Task: among 10 crystals of the Cu3Au type that contain platinum, find one with a shear modulus of 43 GPa to within 1 GPa. Candidates are calculated one after another with PET-MAD-S 1.6 in UPET. The table below gives the formation energy of each candidate, taken from earlier calculations.

| candidate | formation energy (eV/atom) |
|---|---|
| Au3Pt | 0.0241 |
| ZnPt3 | -0.3799 |
| Pt3Sn | -0.3885 |
| CdPt3 | -0.2434 |
| AgPt3 | 0.0103 |
| GaPt3 | -0.4655 |
| Cu3Pt | -0.1593 |
| AuPt3 | 0.0525 |
| InPt3 | -0.4396 |
| AlPt3 | -0.7261 |

For crystals of the Cu3Au type that contain platinum, past results show formation energy and shear modulus mostly moving in opposite directions: a higher formation energy, a lower shear modulus. That steers the search.

Starting with AgPt3: 46 GPa.

Since the value exceeds the target, the next candidate is AuPt3, whose formation energy is higher at 0.0525 eV/atom. Its result is 42 GPa.

So this crystal is the one the search was after. Done after two runs.